Finding the strain along [0001] under uniaxial stress at which In6SbAs4P (P3m1) has the desired volume per atom

The aim is to find the strain along [0001] under uniaxial stress at which the volume per atom of In6SbAs4P (P3m1) comes to 30.08 Å³, within 0.04 Å³. Calculations with PET-OMat-S in UPET are used for this. The available settings are limited to -1.2, 0, +1.2 and +2.4 %, and no runs can be made at other values.

The first run, at +2.4 %, gives 30.61 Å³. As stretching a crystal usually gives it more volume, and the present result is too high, the setting 0 % lies on the appropriate side. Its run gives 30.21 Å³. The last two runs, joined by a straight line, point to about -0.8 %. At -1.2 %, the nearest setting available, the result is 30.01 Å³. Result: no setting found. The target (30.08 Å³) lies between the values from -1.2 % and 0 %, two neighbouring settings, and both miss the tolerance. The closest value is 30.01 Å³, from -1.2 %. A linear estimate between them gives about -0.8 %.

The runs described above are tabulated here in chronological order.

| strain (%) | volume per atom (Å³) |
|---|---|
| 2.4 | 30.61 |
| 0 | 30.21 |
| -1.2 | 30.01 |